The question considered here is which of 12 crystals of space group Pm-3m that contain nitrogen has an entropy at 298 K of 40.4 J/(K·mol of atoms), within 0.4 J/(K·mol of atoms). The entropy at 298 K is calculated for one candidate at a time with PBEsol in VASP. Listed below is the volume per atom of each candidate, as found in earlier calculations.

```
candidate  volume per atom (Å³)
Ti3AlN4                   9.137
Zr4C3N                   12.509
Ti3GaN4                   9.450
HfTi3N4                   9.916
ScIn3N4                  12.275
Ti3InN4                  10.205
ZrIn3N4                  12.727
ScHf3N4                  11.244
Sc4SN3                   12.675
Sc3ZrN4                  11.310
Sr3BiN                   27.793
Sc3InN                   17.269
```

Within crystals of space group Pm-3m that contain nitrogen, earlier calculations show that a higher entropy at 298 K mostly accompanies a larger volume per atom. Candidates are chosen with this in mind.

The search begins with Sc4SN3. Its entropy at 298 K is calculated to be 19.5 J/(K·mol of atoms). This is too low, so a crystal with a larger volume per atom is taken next: Sr3BiN, whose volume per atom is 27.793 Å³. It gives 40.5 J/(K·mol of atoms). This crystal therefore meets the requirement, and the search ends.